### The effective hole mass of crystals of four elements: a search for a given value

To find a crystal among 9 crystals of four elements with an effective hole mass of 1.125 mₑ, within 0.060 mₑ, the candidates were calculated one by one with PBEsol, using VASP. Prior to these calculations, r2SCAN had been used to relax the crystal structures.

The table below lists the band gap of the candidates, as obtained in earlier calculations.

| candidate | band gap (eV) |
|---|---|
| Ge2SnTe2Se (P3m1) | 0.40 |
| Zn2Ge2AsP3 (C2) | 0.98 |
| Ba2SrTi3O9 (P-3m1) | 1.74 |
| HfSi2GeO8 (P3m1) | 4.15 |
| Rb2TaAgS4 (Fddd) | 2.49 |
| Ba4CaSn5O15 (P4/mmm) | 0.81 |
| Sr2NbBiO6 (Amm2) | 3.35 |
| Mg3Zn2Cd3Te8 (Pm) | 1.05 |
| CsLiZnF4 (P4/mmm) | 3.86 |

In selecting candidates, I relied on the trend found earlier for crystals of four elements: those with a larger band gap mostly showed a larger effective hole mass. First, Ge2SnTe2Se was calculated, with a result of 0.234 mₑ. This was too low, so a crystal with a larger band gap was tried next: Rb2TaAgS4, with a band gap of 2.49 eV. It gave 1.497 mₑ. A straight line through the last two results placed the target at a band gap of about 1.87 eV. Of the remaining candidates, Ba2SrTi3O9 came nearest, with 1.74 eV, and gave 1.150 mₑ. This crystal met the target within the tolerance, which concluded the search after three runs.